In this section I look for the strain along [0001] under uniaxial stress that brings the maximum zone-centre phonon frequency without LO shift of Cu2TeSe (P-6m2) to 196.1 cm⁻¹, within 1.0 cm⁻¹, with calculations done in the unnamed plane-wave code at the PBEsol level. Only the settings -1.6, -0.8, 0, +0.8 and +1.6 % were available for the runs.

I started with a run at 0 %, which gives 189.3 cm⁻¹.
Since the value is too low and a single run cannot tell which direction to move in, a second run at +1.6 % was needed, and it gives 177.9 cm⁻¹.
A straight line through the last two runs reaches the target at about −0.95 %, so the next run was made at the nearest available setting, −0.8 %, which gives 195.8 cm⁻¹.
With 195.8 cm⁻¹ at −0.8 %, the target of 196.1 cm⁻¹ is met, and the search was completed in three runs.